## Finding the pressure that gives V8CN (P4/mmm) the wanted lattice parameter c

Our question is this: which pressure brings the lattice parameter c of V8CN (P4/mmm) to 7.7852 Å, to within 0.0050 Å? To find out, we run calculations with MACE-MPA-0 in MACE. We can only run the calculations at the following settings: 0, 3, 6 and 9 GPa. Values in between are not available.

The calculation at 6 GPa comes first and gives 7.8184 Å.

The value so far is too high. Since pressure usually shortens the lattice parameters, the next run uses 9 GPa, and it gives 7.7856 Å.

This falls within the tolerance, so the search is finished.